Finding the strain along [0001] under uniaxial stress at which ZnIn2SnO6 (R3) reaches a target minimum direct gap

The task is to tune the strain along [0001] under uniaxial stress for ZnIn2SnO6 (R3) until its minimum direct gap is 4.138 eV, give or take 0.005 eV. Each run is an r2SCAN0 calculation in VASP. The atomic positions and cells were first relaxed with r2SCAN. The setting is limited to a fixed set. It can take -2.4, -1.2, 0, +1.2 and +2.4 %, and nothing in between.

We start at 0 %. The result is 4.122 eV.

The value is too low. We do not yet know the direction, so we try -2.4 %. This gives 4.163 eV.

A straight line through the last two runs reaches the target at about -0.9 %. The nearest available setting is -1.2 %. It gives 4.147 eV.

Result: no setting works. -1.2 % and 0 % sit next to each other and bracket 4.138 eV. Neither is close enough. The nearest is -1.2 % at 4.147 eV. Interpolating linearly between them gives about -0.8 %.